## Biaxial strain in the (0001) plane as a means of setting the volume per atom of GaIn2BiP2 (P3m1)

At what biaxial strain in the (0001) plane does the volume per atom of GaIn2BiP2 (P3m1) reach 26.239 Å³, within 0.030 Å³? We answer this with LDA calculations in CP2K. Runs are limited to -1.5, -1, -0.5 and 0 %, and no intermediate settings are available.

The first run, at 0 %, gives 26.604 Å³. Physically, stretching a crystal usually gives it more volume. As the value so far is too high, the next run was made with -0.5 %, which yields 26.413 Å³. Drawing a straight line through the two most recent points gives about -0.96 % for the target. The closest setting we can use is -1 %, and it yields 26.224 Å³. The result is within the tolerance of the target value, so no further runs are needed.